## Workflow record: mean nearest-neighbour distance of Ba2ZrPbO6 (P4/mmm) controlled by biaxial strain in the (001) plane

This search looked for the biaxial strain in the (001) plane that brought the mean nearest-neighbour distance of Ba2ZrPbO6 (P4/mmm) to 2.3147 Å, with a tolerance of 0.0030 Å, using PBE in VASP. Only the settings -3, -1.5, 0, +1.5 and +3 % were available for the runs.

The first run, at 0 %, gave 2.3012 Å.

The run left the value too low. As stretching a crystal usually moves its atoms apart, the setting was moved to +3 %, and the result was 2.3240 Å.

A linear estimate from the last two runs put the target at about +1.8 %, so the next run was made at the nearest available setting, +1.5 %. It gave 2.3145 Å.

The result lay close enough to the target of 2.3147 Å, so the search stopped here.

For reference, the runs described above are listed below in the order in which they were made.

\begin{tabular}{lr}
\hline
strain (\%) & mean nearest-neighbour distance (Å) \\
\hline
0 & 2.3012 \\
3 & 2.3240 \\
1.5 & 2.3145 \\
\hline
\end{tabular}